The question here is which pressure brings the density of NaLiMn4S8 (F-43m) to 3.77 g/cm³ within 0.04 g/cm³. It is answered with PBEsol calculations in VASP 6.6.1. The choice is limited to 0, 5, 10 and 15 GPa, because runs were possible only at these settings.

At 15 GPa, the first calculation gives 4.01 g/cm³. Up to this point the value was too high. It is known that pressure raises the density, so the search moved to 5 GPa and obtained 3.67 g/cm³. A straight line through the last two runs reaches the target at about 7.9 GPa. The nearest available setting is 10 GPa, which gives 3.85 g/cm³. Both 5 GPa and 10 GPa miss the target of 3.77 g/cm³, one from above and one from below, and no setting lies between them. The closer one is 10 GPa, which gave 3.85 g/cm³. Drawing a straight line between the two results gives about 7.8 GPa for the target.